To establish the share of Al replaced by Si that gives Ta3Al5 (P4/mmm) a lattice parameter a of 3.950 Å (tolerance 0.002 Å), a series of r2SCAN calculations was performed with GPAW. Runs are available at 0, 5, 10 and 20 % and at no other settings.

The search started at 0 %, where the value obtained was 3.961 Å.

An extreme setting was used for the first run, and its value exceeded the target. The remaining candidates therefore all lay to one side of it. Moving to 5 % gave 3.949 Å. With this value inside the tolerance, the search was concluded.